The question is at which thickness of a film with (11-20) faces the minimum direct gap of ZnS (wurtzite) reaches 2.494 eV, within 0.010 eV. We answer it with LDA calculations in GPAW. The crystal structures were relaxed beforehand with PBEsol, a different method from the one used here. The settings we can actually compute are 5.7, 7.6, 9.5 and 11.3 Å, and no others.

Starting from 5.7 Å, we obtain 2.668 eV. The first run used an end of the available range and gave a value above the target. Only settings on one side remain, so 9.5 Å is run next. It gives 2.496 eV. The result matches 2.494 eV within the tolerance, which ends the search after two runs.